We seek the biaxial strain in the (0001) plane for which the calculated density of WMoSe4 (P-6m2) equals 8.190 g/cm³ within 0.020 g/cm³. All runs use PBE+D3(BJ) in GPAW. Calculations are available only at the following settings: -1.2, 0, +1.2 and +2.4 %.

A first calculation at 0 % gives 8.351 g/cm³. The current value is too high, and stretching a crystal usually lowers its density. Accordingly, +2.4 % is chosen next. It gives 8.038 g/cm³. A linear estimate gives about +1.2 %. The next run uses the nearest available setting, +1.2 %, and yields 8.192 g/cm³. This agrees with the target of 8.190 g/cm³ to within the tolerance, which ends the search after three runs.

The table that follows summarizes every run above, ordered as performed.

\begin{tabular}{lr}
\hline
strain (\%) & density (g/cm³) \\
\hline
0 & 8.351 \\
2.4 & 8.038 \\
1.2 & 8.192 \\
\hline
\end{tabular}